I want to find, among 9 films that contain selenium, one with an ionisation energy of 5.76 eV, within 0.05 eV. I compute the candidates one after another with HSEsol in VASP 6.6.1. I took the crystal structures from a previous relaxation with LDA. From earlier calculations I already have the band gap for every candidate:

```
candidate        crystal structure                    film  band gap (eV)
Sc2GeTe3Se(010)               Imm2                   5.7 Å            0.9
Hg2TeSe(11-20)                P3m1                   6.6 Å            1.8
CdHgSeS(11-20)                 R3m                   6.3 Å            2.1
Cd2TeSe(11-20)                P3m1                   8.8 Å            2.4
Fe3Se2S4(001)                    –  8 Å, Se at the surface            1.9
CdSe(10-10)               wurtzite                   7.4 Å            2.2
TlBiTeSe(11-20)                R3m                   4.3 Å            1.8
MgSnSeS(11-20)                 R3m                   7.8 Å            1.9
NaNbSeS(11-20)               P-6m2                   8.5 Å            0.5
```

I guide the choice by a trend seen in earlier results for films that contain selenium: those with a larger band gap mostly have a higher ionisation energy.

1. My first calculation is for Fe3Se2S4(001). It gives 5.84 eV.
2. The value is above the target. I move to Hg2TeSe(11-20), whose band gap is smaller (1.8 eV), and obtain 5.79 eV.

With this crystal the target is met, and I end the search after two runs.